Searching among crystals of three elements for a given longitudinal speed of sound

Calculations with SevenNet-l3i5, carried out in SevenNet for one candidate after another, are used to find which of 14 crystals of three elements has a longitudinal speed of sound of 9.2 km/s within 0.2 km/s.

As a starting point, the volume per atom of each candidate is taken from earlier calculations and shown in the table.

```
candidate	structure	volume per atom (Å³)
Al3GaO6	R3	9.06
Ta6FeNi	Pm-3	16.78
YInN2	R-3m	13.81
InTlP2	R3m	27.16
AlIn5P6	Cm	25.51
Cr3NiPb4	P-3m1	23.05
Ta2Al3Ir	P6_3/mmc	15.57
Zr2Ti3N5	C2/m	10.73
SiGe3S8	C2	24.36
TiAl3O6	R3	9.28
Ti2MnFe	P4/mmm	13.08
B3SbO6	C2	11.77
ScAl3O6	R-3	10.07
ZrNiSi2	Pmn2_1	14.62
```

Among crystals of three elements, a larger volume per atom has mostly gone together with a lower longitudinal speed of sound in earlier results, and the search makes use of this.

The first candidate is TiAl3O6, whose longitudinal speed of sound comes out at 9.5 km/s. With the last value too high, ScAl3O6 is taken next, as its volume per atom (10.07 Å³) is larger. The calculation yields 9.3 km/s. This crystal is the one sought, and the search ends after two runs.